This section finds the pressure giving AlIn2Sb2As (P3m1) a density of 5.58 g/cm³, within 0.03 g/cm³, using PBEsol calculations in VASP 6.6.1. The data set contains runs at 0, 2, 4 and 6 GPa and at no other settings.

At 0 GPa, the first calculation yields 5.20 g/cm³.

The current value is too low. Since pressure raises the density, the next setting is 2 GPa, which gives 5.39 g/cm³.

Fitting a straight line to the last two results puts the target near 4.0 GPa. The run at 4 GPa, the closest available setting, gives 5.57 g/cm³.

The result matches 5.58 g/cm³ within the tolerance. The search ends after three runs.

The following table lists every run described above, in order of execution.

<table>
<tr><th>pressure (GPa)</th><th>density (g/cm³)</th></tr>
<tr><td>0</td><td>5.20</td></tr>
<tr><td>2</td><td>5.39</td></tr>
<tr><td>4</td><td>5.57</td></tr>
</table>